Minimum direct gap of Ta2O5 (C2/c) as a function of strain along [100] under uniaxial stress

At which strain along [100] under uniaxial stress does the minimum direct gap of Ta2O5 (C2/c) reach 5.630 eV, within 0.010 eV? Calculations with GLLB-SC in GPAW 26.7.0 answer this. Structure relaxation was done with HSE06 prior to the calculations listed here. The data set covers 0, +0.75, +1.5 and +2.25 % and no other settings.

At 0 %, the first run gives 5.823 eV.
The first run used a setting at one end of the range. Its result was too high. Only settings on one side are left. The next run uses +1.5 % and gives 5.696 eV.
A straight line through the last two runs reaches the target at about +2.28 %. The nearest available setting is +2.25 %. It gives 5.631 eV.
That is within the tolerance. In total the search took three runs.